## Locating the wanted minimum direct gap among crystals of space group Cm

Which of 13 crystals of space group Cm has a minimum direct gap of 1.80 eV, within 0.07 eV? Candidates are calculated one at a time with PBE+D3(BJ) in CP2K. Crystal structures come from a prior relaxation with PBE.

The following table gives the mean atomic mass of every candidate, known in advance.

```
candidate   mean atomic mass (u)
AlGa5N6                       38
AlIn3B2P6                     48
MgZn2Cd3O6                    49
GaAlP2                        40
AlGaO3                        29
LuGa3O6                       48
Ga3InO6                       42
AlGaSbP                       62
MgZn2CdTe4                    97
AlGaIn2O6                     42
Ga2Cd3SnO8                    52
AlGaSbAs                      73
Zn2Al3InO8                    32
```

Earlier results for crystals of space group Cm indicate that those with a higher mean atomic mass mostly have a smaller minimum direct gap, and the search uses this. Starting with Ga3InO6, the result is 1.61 eV. The result lies below the target, so the search moves to a lower mean atomic mass. AlGa5N6, at 38 u, gives 2.05 eV. Next, with a higher mean atomic mass: GaAlP2 (40 u), giving 1.77 eV. This is the crystal being looked for. The search ends after three runs.